Using Quantum ESPRESSO at the PBEsol level, we looked for a crystal among 10 crystals that contain gallium whose formation energy is -0.4885 eV/atom, within 0.0500 eV/atom, one calculation at a time. Previous calculations provide the volume per atom for every candidate, listed below.

```
candidate	structure	volume per atom (Å³)
Al3GaSb2As2	R3m	25.90
Ga2In4Sb2AsP3	Cm	26.71
GaSiCN	P3m1	10.77
Sc3AlGaN5	Cm	10.30
Al3GaAs2N2	R3m	15.92
Ga3In2As3P2	Imm2	23.68
Al2GaB5N8	Pm	7.68
GaF3	R-3c	11.76
Ti4GaSn	P-6m2	16.69
GaAuS2	R-3m	19.81
```

Going by earlier results for crystals that contain gallium, candidates with a larger volume per atom should mostly have a higher formation energy, so the choice is made on that basis.

The search starts with Sc3AlGaN5, giving -1.5211 eV/atom. Since the value falls short, we chose GaAuS2, with a larger volume per atom of 19.81 Å³, and obtained -0.4081 eV/atom. Too high. A smaller volume per atom should help, so Ti4GaSn (16.69 Å³) comes next, giving -0.4082 eV/atom. That is too high, so next is a crystal with a smaller volume per atom: Al3GaAs2N2, at 15.92 Å³. It gives -0.4409 eV/atom. This is the crystal sought, so the search ends here.